**Finding a target shear modulus among crystals of space group Pm-3m**

Which of 15 crystals of space group Pm-3m has a shear modulus of 33 GPa, within 7 GPa? The shear modulus is calculated for one candidate at a time with r2SCAN in VASP 6.6.1.

For each candidate, the mean nearest-neighbour distance is known from earlier calculations. The values follow.

| candidate | mean nearest-neighbour distance (Å) |
|---|---|
| BaB6 | 1.953 |
| Ca3PbF8 | 2.397 |
| CaB6 | 1.868 |
| Hf3MoC4 | 2.279 |
| Y3TlC | 2.658 |
| CaSn3Se4 | 3.004 |
| Mg8SiGe3 | 2.748 |
| Mg8Si3Ge | 2.743 |
| SrB6 | 1.902 |
| Zr3TaC4 | 2.321 |
| Li4IBr3 | 2.810 |
| Hg3PbTe4 | 3.108 |
| Sr3SbN | 2.812 |
| HgPb3Te4 | 3.219 |
| Hf3InN4 | 2.284 |

The choice is guided by earlier results for crystals of space group Pm-3m. In these, a larger mean nearest-neighbour distance mostly comes with a lower shear modulus.

The first candidate is Mg8Si3Ge. Its shear modulus comes out at 51 GPa. Above the target. The search turns to Sr3SbN, whose mean nearest-neighbour distance is 2.812 Å, a larger value. Its result is 42 GPa. Too high. Hg3PbTe4 is chosen next for its larger mean nearest-neighbour distance of 3.108 Å. The result is 16 GPa. By a straight line through the last two results, the target lies at a mean nearest-neighbour distance of about 2.914 Å. Among those not yet calculated, CaSn3Se4 is closest, with 3.004 Å. Its result is 30 GPa. The search ends with this crystal, after four runs. Its result is within the tolerance.